**Search over pressure for a target shortest interatomic distance in PbSe (rock salt)**

Goal: find the pressure at which the shortest interatomic distance of PbSe (rock salt) reaches 3.071 Å, within 0.007 Å. We run r2SCAN calculations in the unnamed code. The only settings we can calculate are -2, -1, 0, 0.9, 2.1, 4.5 and 9 GPa.

At 0 GPa the calculation returns 3.089 Å. So far the value is too high, and pressure usually brings the atoms closer together. This points to 0.9 GPa as the next setting. It gives 3.072 Å. This meets the target of 3.071 Å, so no further runs are needed.